We want to find the biaxial strain in the (001) plane at which the density of VS2 (Pa-3) reaches 3.87 g/cm³, within 0.01 g/cm³. To answer this, we run CHGNet 0.3.0 calculations in the chgnet package. The settings open to us are limited to -2, -1, 0, +1 and +2 %, so only these can be considered.

A first run at 0 % gives a value of 3.94 g/cm³. We know that stretching a crystal usually lowers its density. With the current value too high, this points to +2 % as the next setting, and the run there gives 3.86 g/cm³. The run at +2 % gives 3.86 g/cm³, close enough to 3.87 g/cm³, and the search ends after two runs.